Using PBE in VASP 6.6.1, we calculate the elastic constant C11 of 13 crystals that contain indium one by one until a value of 121.4 GPa, within 10.0 GPa, turns up.

For each candidate, the formation energy from earlier calculations is listed here.

```
candidate      structure  formation energy (eV/atom)
ScInN2              P3m1                       -0.78
Ba2InAgO4         P4/mmm                       -1.85
YSc2In2N5           I4mm                       -0.92
ScAl2InN4            I-4                       -1.04
In2Au       antifluorite                       -0.24
GaIn2Sb3            P3m1                       -0.12
AlGa3InSb5           R3m                       -0.14
YSc2InN4            P4mm                       -1.26
InCu              P4/mmm                        0.14
GaIn2P3            I-4m2                       -0.27
AlInO3               R32                       -2.20
Al2GaInN4          P-42m                       -0.73
Y2Sc2InN5         I4/mmm                       -1.33
```

For crystals that contain indium, earlier results show that the elastic constant C11 is mostly lower where the formation energy is higher. We let this guide the search.

Candidate one: ScInN2. Result: 211.4 GPa.

The value is above the target. A higher formation energy is therefore sought, and In2Au (-0.24 eV/atom) is calculated next, giving 74.3 GPa.

A linear estimate based on the last two results gives a formation energy of about -0.43 eV/atom. The closest remaining candidate, GaIn2P3 with -0.27 eV/atom, gives 118.5 GPa.

The result is close enough to 121.4 GPa, so we have found the crystal we were after.